At what pressure does the lattice parameter c of LaLuAl2O6 (P4/mmm) reach 7.341 Å within 0.005 Å? Runs with PBEsol in VASP settle this. Calculations are available only at 0, 2.5, 5, 7.5 and 10 GPa, so the answer must be chosen from these settings.

The search begins at 10 GPa with a value of 7.317 Å.

It is known that pressure usually shortens the lattice parameters. The present value is too low, so the search moves to 7.5 GPa and obtains 7.342 Å.

The result is within the tolerance, which ends the search after two runs.

Interpolating between the calculated settings, 7.341 Å itself corresponds to roughly 7.60 GPa.